The question here is which of 11 films that contain cadmium has an ionisation energy of 5.768 eV, within 0.040 eV, with the ionisation energy calculated for one candidate at a time at the PBEsol level in GPAW. The geometries entering these calculations stem from an earlier relaxation with PBE.

The band gap of each candidate is known from earlier calculations and is listed in the following table.

```
candidate,crystal structure,film,band gap (eV)
Cd2P3Cl(001),C2/c,11.3 Å,0.19
ZnCdTe2(11-20),R3m,6.8 Å,1.60
Cd3Hg3Te2S4(11-20),–,"7 Å, S at the surface",0.60
Be2Cd2TeS3(11-20),P3m1,7.8 Å,1.68
Cd2SeS(11-20),R-3m,7.9 Å,0.21
CdSnSb2(11-20),R3m,4.7 Å,0.74
SrZnCdP2(0001),–,"15 Å, Zn at the surface",0.41
BaCd2Sb2(10-11),P-3m1,7.5 Å,0.63
MgCdSe2(11-20),P3m1,6.5 Å,2.12
MnCdSe2(11-20),R3m,6.4 Å,0.33
MgCd3Te2Se2(11-20),P3m1,6.8 Å,1.81
```

The choice of candidates was guided by earlier results for films that contain cadmium, in which a larger band gap is mostly accompanied by a higher ionisation energy.

The first candidate is SrZnCdP2(0001), whose ionisation energy comes out as 4.995 eV. Since the target is undershot, the next candidate is ZnCdTe2(11-20), whose band gap is larger at 1.60 eV, and it returns 5.318 eV. Because the last value is too low, MgCdSe2(11-20) is chosen next for its larger band gap of 2.12 eV, yielding 6.021 eV. A straight line through the last two results puts the target at a band gap of about 1.93 eV. Of the remaining candidates, MgCd3Te2Se2(11-20) comes nearest with 1.81 eV, and it gives 5.645 eV. After four runs, the search ends without a match. Both the accumulated results and the selection rule point to a band gap between 1.81 eV and 2.12 eV for the sought crystal, but no remaining candidate lies in this range, and the nearest result, 5.645 eV, belongs to MgCd3Te2Se2(11-20).